At which biaxial strain in the (0001) plane does the mean nearest-neighbour distance of GeTe (R3m) come to 2.872 Å, within a tolerance of 0.003 Å? Calculations with MACE-MPA-0, carried out in MACE, are used to answer this. Runs were possible at -2, -1, 0, +1 and +2 % only, and the discussion below is confined to these settings.

The search begins at 0 %, where the result is 2.845 Å. At +2 %, the calculation gives 2.871 Å. This setting was selected because the preceding value was too low and because stretching a crystal usually moves its atoms apart. This is sufficiently close to the target value of 2.872 Å, and the search ends here.